At what share of P replaced by As is the lattice parameter a of Ga2In4Sb3P3 (C2) 18.27 Å, to within 0.02 Å? We find out with PBEsol calculations in VASP 6.6.1. Runs are possible only at 0, 33.3, 66.7 and 100 %.

A run at 33.3 % opens the search with 18.13 Å. The value is too low. To learn which way it moves, we run at 66.7 % as well and obtain 18.27 Å. The value falls within the tolerance. No further run is needed.